Which share of Cl replaced by Br brings the lattice parameter c of YTaCl8 (P2) to 6.470 Å, within 0.010 Å? Calculations with PBE+D3(BJ), done in VASP 6.6.1, settle this. Runs are possible only at 0, 25, 62.5, 87.5 and 100 %.

The search starts at 25 %. The result is 6.335 Å. This is too low. The direction is not yet known, so a second run is made at 87.5 %. It gives 6.501 Å. The target lies between the results at 25 % and 87.5 %. The next run is at 62.5 %, between them. It gives 6.467 Å. This lies within the tolerance. The search is complete after three runs. Interpolating between runs, the setting for exactly 6.470 Å is about 64.7 %.